This search concerned the biaxial strain in the (0001) plane needed for GaBSbP (P3m1) to reach a mean nearest-neighbour distance of 2.1774 Å, within 0.0020 Å. The mean nearest-neighbour distance was calculated with PBEsol, using VASP. Only the settings 0, +1, +2 and +3 % were available for the runs.

The first run, at 0 %, gave 2.1478 Å.

Because stretching a crystal usually moves its atoms apart, and the value obtained so far was too low, the appropriate next setting was +1 %. It gave 2.1580 Å.

Drawing a straight line through the last two results placed the target near +2.9 %. The closest setting available was +3 %, and it gave 2.1783 Å.

This was within the tolerance, and the search ended there.

All runs described above are listed below in the order in which they were carried out.

| strain (%) | mean nearest-neighbour distance (Å) |
|---|---|
| 0 | 2.1478 |
| 1 | 2.1580 |
| 3 | 2.1783 |